Goal: find the biaxial strain in the (001) plane at which the in-plane stress of NbFeTe4 (Pm) reaches −4.00 GPa, within 0.40 GPa. Calculated with rev-vdW-DF2 in VASP 6.6.1. We can compute at -3, -1.5, +1.5 and +3 % and at no other settings.

First calculation at −1.5 % gives −1.77 GPa.
Value too high at this point. More stretching needs more tensile stress, so we try −3 % next. The run gives −4.04 GPa.
This is within the tolerance of the target. The search ends.